We want the maximum zone-centre phonon frequency without LO shift of MgZn3S4 (P3m1) to come to 354.0 cm⁻¹, within 0.7 cm⁻¹, and ask which biaxial strain in the (0001) plane achieves this. The answer comes from MACE-MPA-0+D3(BJ) calculations in MACE 0.3.16. The choice is restricted to 0, +1, +2 and +3 %, since these are the only settings at which a run can be made.

The first run, at 0 %, gives 367.3 cm⁻¹. An extreme setting was used first, and it produced a value above what we want. The search can only go one way from there. The next run, with +1 %, gives 363.7 cm⁻¹. The last two points, joined by a straight line, reach the target at about +3.7 %. At +3 %, the nearest setting, the result is 353.7 cm⁻¹. That is close enough to the target of 354.0 cm⁻¹, so we stop.